**Picking one of the crystals of space group P3m1 by its maximum zone-centre phonon frequency without LO shift**

Which of these 14 crystals of space group P3m1 has a maximum zone-centre phonon frequency without LO shift of 277.90 cm⁻¹, within 20.00 cm⁻¹? To answer that, the candidates were calculated one at a time with PBEsol in VASP. What we did know from the start is the mean atomic mass of each crystal:

```
candidate,mean atomic mass (u)
GaSb3N4,61.4
CaGaSnH,57.4
Hg2AsBr,139.0
ZnPbAsP,94.6
BeCd2Te2Se,94.7
Ga2InSbAs2,87.6
HfMoSi,100.8
Zn2HgTe3,119.0
Pb3TeSeS,143.4
CoCuPdSn,86.9
TiMoC,51.9
Be5CdSe6,52.6
HgPbTe2,165.7
In2PN,68.7
```

For crystals of space group P3m1, earlier results suggest a trend: the mean atomic mass and the maximum zone-centre phonon frequency without LO shift tend to move in opposite directions, so those with a higher mean atomic mass mostly have a lower maximum zone-centre phonon frequency without LO shift. This guides which one to pick. The first candidate is Be5CdSe6, and its maximum zone-centre phonon frequency without LO shift comes out at 562.83 cm⁻¹. This is more than the target, which points toward a higher mean atomic mass. CoCuPdSn, with 86.9 u, gives 286.73 cm⁻¹. This crystal is the answer, since its result is within the tolerance of the target.